Calculations with PBE in VASP 6.6.1 are used to find out at which biaxial strain in the (0001) plane the density of HoB2 (P6/mmm) equals 8.811 g/cm³, within 0.030 g/cm³. Only the following settings are available for runs: -2, -1, 0, +1 and +2 %.

A first calculation at -2 % yields 8.971 g/cm³. Because stretching a crystal usually lowers its density, a result that is too high points toward 0 %. Running at 0 %, we obtain 8.690 g/cm³. From a straight line through the last two points we estimate -0.9 %. The closest setting available is -1 %, giving 8.829 g/cm³. This result is close enough to the target of 8.811 g/cm³, and we stop here after three runs.